Search over strain along [001] under uniaxial stress for a target minimum direct gap in ZrHf3O8 (I-42m)

The task for ZrHf3O8 (I-42m) is to find the strain along [001] under uniaxial stress that brings its minimum direct gap to 4.340 eV, within 0.010 eV, using PBEsol calculations in VASP. We can run at -2, -1, 0, +1 and +2 %, with nothing in between.

Starting point −2 % yields 4.230 eV. Since the opening run already used the extreme setting and fell short, the search can only move one way from here. Running −1 % next: 4.340 eV. This meets the tolerance. Search finished.